Among 11 crystals of space group R3m, a crystal with a Fermi velocity of 1.9 ×10⁵ m/s, within 0.2 ×10⁵ m/s, is sought. Candidates are calculated one after another with PBEsol, using SIESTA 5.4.2.

The following table lists the candidates with their previously known mean atomic mass.

| candidate | mean atomic mass (u) |
|---|---|
| LaZnGaPt | 117 |
| TiWSiC | 68 |
| Fe2AsI | 78 |
| BaZnGaPt | 117 |
| CdRuP2 | 69 |
| CoSnSb2 | 105 |
| Mn2TeSe | 79 |
| HfGeSnC | 95 |
| Ni2NF | 38 |
| AsTe3 | 114 |
| AuSbS2 | 96 |

Earlier results show a trend for crystals of space group R3m: those with a higher mean atomic mass mostly have a higher Fermi velocity. Candidates are chosen with this in mind.

For BaZnGaPt, the first candidate, the result is 5.8 ×10⁵ m/s.

Since the value exceeds the target, the next candidate should have a lower mean atomic mass. The calculation for CdRuP2, whose mean atomic mass is 69 u, gives 3.7 ×10⁵ m/s.

This is above the target, so a crystal with a lower mean atomic mass is taken next. The choice is Ni2NF, whose mean atomic mass is 38 u, and it gives 1.8 ×10⁵ m/s.

The result matches the target of 1.9 ×10⁵ m/s within the tolerance, so this crystal is the one sought, found after three runs.